We want to find, among 11 crystals of space group Pm, a crystal whose band gap is 0.4 eV, allowing 0.1 eV. The band gap is calculated for one candidate after another with PW91 in Quantum ESPRESSO. The structures used here were not relaxed with the same method. They had been relaxed earlier with PBEsol.

The mean atomic mass is already known for each candidate, as listed below.

\begin{tabular}{lr}
\hline
candidate & mean atomic mass (u) \\
\hline
Si2GeSn3N8 & 43 \\
PdPt3Si3Ge & 106 \\
In4Sb2AsP & 101 \\
YAlGa2N4 & 39 \\
Ga3AlN4 & 37 \\
AlIn3N4 & 53 \\
ZrHf4TiN4 & 91 \\
Al2GaInP4 & 45 \\
Ni3PtSi4 & 60 \\
Si5GeN8 & 23 \\
AlGaIn2N4 & 48 \\
\hline
\end{tabular}

Earlier results for crystals of space group Pm show that those with a higher mean atomic mass mostly have a smaller band gap, and this guides the choice.

The search begins with Si2GeSn3N8, whose band gap turns out to be 1.4 eV. Since the value is too high, we pick a candidate with a higher mean atomic mass. That is Ni3PtSi4, at 60 u, which yields 0.0 eV. The straight line through the two most recent results meets the target at a mean atomic mass near 55 u. So AlIn3N4 is next, at 53 u, and it gives 0.4 eV. This crystal satisfies the requirement, and we can stop after three runs.